## Which of the crystals of 5 elements has the wanted effective electron mass

The aim is to find, among 11 crystals of 5 elements, one with an effective electron mass of 0.52 mₑ, within 0.01 mₑ. Candidates are calculated one by one with PBE in VASP.

Known values of the band gap, from earlier calculations:

| candidate | structure | band gap (eV) |
|---|---|---|
| Cs2LiSbI4Br2 | Pm | 0.5 |
| ZrHfSiSnO8 | Pmm2 | 3.4 |
| MgZnH4Se2O10 | P-1 | 3.1 |
| KNaLa2Sn4O12 | Pmm2 | 1.2 |
| Cs3Rb2KBr3Cl3 | Cmm2 | 4.2 |
| CsRbSnI4Br2 | Cm | 0.7 |
| Li4Cd2SiGeO8 | C2 | 2.6 |
| Al3GaB2As4P2 | Cm | 0.3 |
| Mg2ZnCd4HgTe8 | Imm2 | 0.6 |
| Y2Al2GaInN6 | P1 | 2.3 |
| Ba2NaLiPd2H6 | P-3m1 | 1.3 |

For crystals of 5 elements, earlier results link a larger band gap to a larger effective electron mass in most cases, which helps pick the next candidate.

1. Starting with Li4Cd2SiGeO8 gives 0.45 mₑ.
2. That is too low, so the next candidate has a larger band gap: MgZnH4Se2O10, at 3.1 eV. It gives 0.52 mₑ.

The result lies within the tolerance, so this is the crystal being sought.